### The volume per atom of crystals that contain molybdenum and the closest match to a target

Which of 10 crystals that contain molybdenum has a volume per atom of 11.0 Å³, within 0.3 Å³? The volume per atom is calculated with TPSS in VASP, one candidate at a time. The table lists the known mean atomic mass of every candidate.

```
candidate           mean atomic mass (u)
Ti2TaMo3 (P4/mmm)                   94.1
W2MoS9 (Cmmm)                       62.7
W2MoN3 (P-62c)                      84.3
TiMoN (P3m1)                        52.6
TaMo3 (Pm-3n)                      117.2
MoH (P4_2/mmc)                      48.5
ZrHfMo2N4 (P4/mmm)                  64.7
VMoN2 (P312)                        43.7
NiMo3 (Cu3Au type)                  86.6
Ti2RuMo2 (I4/mmm)                   77.7
```

Earlier results for crystals that contain molybdenum show that those with a higher mean atomic mass mostly have a larger volume per atom. This guides the choice among the candidates.

The first candidate is Ti2TaMo3, with a volume per atom of 16.0 Å³.

To lower the result, a crystal with a lower mean atomic mass is taken: ZrHfMo2N4 (64.7 u). Its result is 11.0 Å³.

Its result meets the target of 11.0 Å³ within the tolerance, and the search among the crystals ends.